Finding the biaxial strain in the (001) plane that gives K2PtBr4 (P4/mmm) a chosen density

Using PBE in VASP 6.6.1, we search for the biaxial strain in the (001) plane at which the density of K2PtBr4 (P4/mmm) equals 3.858 g/cm³, give or take 0.007 g/cm³. Calculations are available only at 0, +0.8, +1.6 and +2.4 %, so the answer has to be one of these settings.

The first run, at 0 %, gives 3.907 g/cm³. Because stretching a crystal usually lowers its density and the current value is too high, the search moves to +0.8 %. The result there is 3.862 g/cm³. This is within the tolerance, so the search ends here.